For Ni (fcc), we seek the thickness of a film with (001) faces at which the surface energy comes to 2.060 J/m² within 0.006 J/m², using ADP calculations in LAMMPS. Calculations are available only at 3.5, 5.3, 7 and 8.8 Å, so the answer must be chosen from these settings.

At 5.3 Å, the starting point, the result is 2.143 J/m².

The value is too high so far, and the direction of change is not yet known, so 7 Å is tried next. The result is 2.171 J/m².

That step moved away from the target. The search therefore turns to the other side, at 3.5 Å, and obtains 2.056 J/m².

The target of 2.060 J/m² is thereby reached within the tolerance, after three runs in total.